At what biaxial strain in the (001) plane does the mean nearest-neighbour distance of AlGaInP3 (Imm2) reach 2.388 Å, within 0.002 Å? Calculations with PBE+D3(BJ) in CP2K answer this question. Calculations can be run only at the settings -2, -1, 0, +1 and +2 %.

We begin at -2 %. The result is 2.383 Å. The value so far is too low. It is known that stretching a crystal usually moves its atoms apart. The next setting is therefore 0 %, on the side this points to. It gives 2.399 Å. By a linear estimate, the target lies at about -1.4 %. The closest setting we can use is -1 %, which gives 2.391 Å. The search ends without a setting that meets the tolerance. The target of 2.388 Å is bracketed by the results for -2 % and -1 %, which are neighbours. Of these, -1 % comes closest, with 2.391 Å. Between the two results, a straight line meets the target near -1.4 %.